Target: a uniaxial stress of 0.9 GPa for FeCoNiPt (Pmm2), within 0.2 GPa. The setting varied is strain along [010] under uniaxial stress, and each run is carried out with PBEsol in VASP. Only the settings -1.6, -0.8, +0.8 and +1.6 % are available for runs in this workflow.

Starting at +1.6 % gives a value of 2.1 GPa. At this point the result is too high. It is known that more stretching needs more tensile stress, so the search moves to +0.8 %, obtaining 1.0 GPa. The value of 1.0 GPa at +0.8 % is within tolerance, so the search is complete after two runs.